The task is to find which of 14 films with (11-20) faces comes to an electron affinity of 4.532 eV, allowing 0.070 eV. The candidates are calculated with PBEsol in VASP, one at a time. For the relaxation of the crystal structures, PBE was used, a different method from the one behind these values.

Earlier calculations give the band gap for every candidate, as shown in the following table.

```
candidate          crystal structure                   film  band gap (eV)
ScZnInO4(11-20)                  R3m                  8.6 Å           1.71
SnPbSeS(11-20)                   R3m                  8.5 Å           1.01
Li2Ga2Se3S(11-20)                  –  8 Å, S at the surface           1.36
CdPbTeS(11-20)                   R3m                  4.3 Å           2.11
ZnCdO2(11-20)                    R3m                  6.9 Å           0.88
GaIn2As2P(11-20)                P3m1                  6.3 Å           0.54
CaTiTeO2(11-20)                 P3m1                  3.7 Å           1.60
Sn4PbTe2S3(11-20)                R3m                  8.6 Å           0.91
Li3As(11-20)                  P6/mmm                 11.3 Å           0.81
Ga2AsP(11-20)                   P3m1                  5.9 Å           0.90
Ge(11-20)                   P6_3/mmc        6.1 Å, H-capped           1.82
AlInSbAs(11-20)                  R3m                  6.5 Å           0.21
Tl3ICl2(11-20)                 P-6m2                  9.2 Å           2.52
AlInP2(11-20)                    R3m                  8.1 Å           1.44
```

Among films with (11-20) faces, the electron affinity has mostly been found to decrease as the band gap becomes larger in earlier results, so this helped decide which candidate to try next.

The first calculation is for Tl3ICl2(11-20) and gives 2.838 eV. The value is too low. The next choice is therefore SnPbSeS(11-20), which has a smaller band gap of 1.01 eV, and its result is 3.557 eV. The result lies below the target, so AlInSbAs(11-20) is tried next, as its band gap is smaller (0.21 eV). It gives 4.769 eV. A linear estimate points to a band gap of about 0.37 eV. Among the remaining crystals, GaIn2As2P(11-20) is closest (0.54 eV). For it, 4.574 eV is found. The result is within the tolerance, which means this crystal is the answer, found after four runs.